For Li2O (antifluorite), the task is to find the thickness of a film with (111) faces at which the band gap comes to 2.972 eV, give or take 0.004 eV. The runs were done with PBE in Quantum ESPRESSO. Since the calculations can only be done at 5.3, 10.7, 16 and 21.4 Å, the question really comes down to which of these settings gets closest.

At 16 Å, the starting point, the result is 2.959 eV.
Too low so far. To see which way the value moves, a second run was made at 10.7 Å, with the result 2.952 eV.
The value moved away from the target, so I went the other way, to 21.4 Å, which gives 2.969 eV.
Since this is within the tolerance, the search is finished, with three runs in total.